We have 13 crystals of three elements and want one whose electronic permittivity is 6.18, give or take 0.20. We calculate the electronic permittivity for one candidate after another with PBEsol in VASP.

Earlier calculations tell us the minimum direct gap of all the candidates. Let us write them down.

```
candidate,structure,minimum direct gap (eV)
WSO6,P4mm,1.399
GeSnO3,Amm2,2.535
YAlO3,R-3c,5.082
CaZnO2,C2/m,2.900
SrCaF4,R-3m,7.048
ZrTi3O8,I-42m,2.538
Zn4SeS3,P-43m,1.789
ScAlO3,R-3c,3.957
Ba2SnS3,P-3m1,1.594
HfSiO4,I4_1md,3.260
BaTa2O6,Pbam,3.476
GaAlP2,Pmc2_1,1.503
SrPbF4,R-3m,4.904
```

We lean on a trend from earlier results. In crystals of three elements, the ones with a larger minimum direct gap mostly show a lower electronic permittivity, and that tells us where to look. First up is BaTa2O6. It comes out at 4.98. Since we're below the target, we try GeSnO3, with its smaller minimum direct gap of 2.535 eV. It gives 5.43. The result is below the target, so we go for a smaller minimum direct gap. With Zn4SeS3, at 1.789 eV, we get 6.39. Look at what the three runs give us. Together with the search rule, they say the crystal we want has a minimum direct gap between 1.789 eV and 2.535 eV, with 6.18 as the aim. No candidate we have not tried yet lands in that range, so the search stops here. The nearest value belongs to Zn4SeS3, at 6.39.